**A crystal with the wanted minimum direct gap among crystals of three elements**

Goal: find which of 17 crystals of three elements has a minimum direct gap of 3.01 eV, within 0.20 eV. We calculate the minimum direct gap one candidate at a time with mBJ in VASP 6.6.1. Before these calculations, another method, PBEsol, relaxes the crystal structures. The table below gives the mean atomic mass, known in advance, for each candidate.

| candidate | mean atomic mass (u) |
|---|---|
| Fe3RuSi4 (R3) | 47.6 |
| Zn3Cd2S5 (R3m) | 58.1 |
| InAg3S2 (Ibam) | 83.8 |
| Na6S5O (P31m) | 26.2 |
| KCdAs (P4/nmm) | 75.5 |
| In2AsP (P3m1) | 83.9 |
| CaCu2O2 (I4_1/amd) | 39.8 |
| KTaO3 (R-3) | 53.6 |
| HfSn3O8 (P2) | 55.2 |
| Zr3GeO8 (Cm) | 39.5 |
| GaAlN2 (R-3m) | 31.2 |
| AlBN2 (P3m1) | 16.5 |
| LiSbO3 (R-3) | 35.3 |
| NaH2N (Fddd) | 9.8 |
| YScO3 (P3m1) | 36.4 |
| ScAlO3 (R32) | 24.0 |
| HgCdTe2 (P-4m2) | 142.1 |

Earlier results for crystals of three elements show that those with a higher mean atomic mass mostly have a smaller minimum direct gap. This guides the choice of candidates.

We start with KCdAs and get 1.45 eV. The result lies below the target. Next is KTaO3, whose mean atomic mass is lower (53.6 u), and it yields 6.00 eV. We fit a straight line to the last two results and find a mean atomic mass of about 68.0 u. Among the rest, Zn3Cd2S5 (58.1 u) is nearest. It gives 2.98 eV. This is the crystal we want, and the search ends.